We want a crystal with a bulk modulus of 214 GPa, give or take 6 GPa, from a set of 13 crystals that contain nitrogen. Each candidate gets its own BLYP calculation in SIESTA.

Here is the volume per atom of each candidate, from earlier calculations.

| candidate | structure | volume per atom (Å³) |
|---|---|---|
| Cu6PdRhN2 | P4/mmm | 12.2 |
| Mg3ZnN | Pm-3m | 16.1 |
| ZnCd3N | Pm-3m | 20.2 |
| B3PN2 | Imm2 | 8.1 |
| AlN | rock salt | 8.8 |
| Al2PN | P3m1 | 16.1 |
| AlN | NiAs type | 9.0 |
| TiN | rock salt | 10.0 |
| Si3N4 | I-43d | 10.1 |
| AlB2PN2 | P3m1 | 10.1 |
| ZrN | rock salt | 12.6 |
| Si3N4 | P6_3/m | 11.0 |
| AlN | wurtzite | 11.0 |

Among crystals that contain nitrogen, a larger volume per atom has mostly gone with a lower bulk modulus in earlier results. That guides the choice here.

The search opens with Mg3ZnN, whose bulk modulus is 74 GPa.

That is too low, so next is a crystal with a smaller volume per atom. This is AlN (rock salt), at 8.8 Å³, and it gives 224 GPa.

The linear estimate is a volume per atom of about 9.3 Å³. AlN (NiAs type), whose volume per atom is 9.0 Å³, comes nearest and gives 218 GPa.

That fits the target of 214 GPa. The crystal is found after three runs.